Target: a transverse speed of sound of 3.11 km/s, within 0.09 km/s. Candidates: 15 crystals of 5 elements. Method: PET-OMat-S in UPET 0.3.1, one candidate at a time.

Earlier calculations provide the mean nearest-neighbour distance for all candidates, as listed here.

```
candidate       structure  mean nearest-neighbour distance (Å)
Al3Ga2In3As2P6         P1                                2.431
YSc3AlInN6             Cm                                2.176
Al4NiPtIrRu          Pmmm                                2.563
AlGaIn2As2P2         Pmm2                                2.479
Nb2V2Si4As3P         I4mm                                2.558
MgCdGePbO6             R3                                2.011
Al3GaIn2Sb5As          Cm                                2.658
Ta3NbGe4Bi2Sb2       I4mm                                2.799
HfZn4Si2GeN8           P1                                1.868
Al2GaIn5Sb2P6        Fmm2                                2.505
Li2CuWMoO8             P1                                1.888
SrLiAlIn2P4         P-42m                                2.536
AlGaIn4As3P3           Cm                                2.506
Sr2CaMgCu4Sb4        C2/m                                2.791
LaYRe4Si2C2          Amm2                                2.229
```

Among crystals of 5 elements, a larger mean nearest-neighbour distance mostly goes with a lower transverse speed of sound. Earlier results show this, and the search uses it.

First we calculate Sr2CaMgCu4Sb4. The transverse speed of sound is 2.06 km/s.

This falls short. The next candidate, Al3Ga2In3As2P6, has a smaller mean nearest-neighbour distance of 2.431 Å. Its result is 3.08 km/s.

This crystal is the match. The search took two runs.